# Looking through films with (010) faces for a wanted ionisation energy

Candidates: 16 films with (010) faces. Wanted: an ionisation energy of 8.8 eV, allowing 0.1 eV. Each is calculated in turn with HSE06@PBE in GPAW. Structures were relaxed beforehand with r2SCAN.

Earlier calculations already give the band gap of every candidate. Listed below.

| candidate | crystal structure | film | band gap (eV) |
|---|---|---|---|
| Cd5Se2S3(010) | Cm | 6.3 Å | 2.5 |
| BaSnS2(010) | P2_1/c | 12.1 Å | 2.6 |
| MgZn2O3(010) | Imm2 | 9.7 Å | 3.5 |
| GaIn2P3(010) | Imm2 | 6.1 Å | 1.3 |
| BaCSNCl(010) | P2_1/m | 4.6 Å | 5.4 |
| TlBS3(010) | P2_1/c | 17.6 Å | 2.7 |
| Mg3ZnCd2Te6(010) | Cm | 6.8 Å | 2.6 |
| CaCl2(010) | Pnnm | 9.7 Å | 6.7 |
| Ba3P4(010) | Fdd2 | 9.2 Å | 1.2 |
| HfO2(010) | P2_1/c | 7.7 Å | 3.4 |
| Na3PN2O6(010) | Imm2 | 10.5 Å | 4.2 |
| AlB3P2N2(010) | Cm | 7.6 Å | 1.7 |
| AlGaS3(010) | Cc | 9.6 Å | 3.1 |
| Cd3Te2Se(010) | Imm2 | 20.2 Å | 1.5 |
| GaIn2AsP2(010) | Imm2 | 6.1 Å | 1.1 |
| AlGa2As2P(010) | Cm | 5.9 Å | 1.0 |

Guide for the search: among films with (010) faces, the band gap and the ionisation energy have mostly risen together in earlier results, a larger band gap going with a higher ionisation energy. Began with Mg3ZnCd2Te6(010) and got 5.9 eV. Result below target. Next candidate BaCSNCl(010), whose band gap of 5.4 eV is larger. It gives 7.2 eV. That is below the target. Moved to a larger band gap with CaCl2(010), at 6.7 eV. Result: 8.8 eV. This crystal meets the target of 8.8 eV. Search ended after three runs.